We search for the pressure that brings the lattice parameter c of Ti2TaNbCo8 (R3m) to 22.810 Å ± 0.010 Å. All runs use PBEsol in GPAW. The choice of setting is limited to 0, 2.5, 5 and 7.5 GPa.

The search begins at 0 GPa, which gives 22.892 Å. The value so far is too high. Since pressure usually shortens the lattice parameters, the next setting is 5 GPa. It gives 22.744 Å. A linear estimate from the last two runs puts the target near 2.8 GPa. We run at 2.5 GPa, the closest setting, and get 22.816 Å. This value is within the tolerance of the target. The search took three runs in total.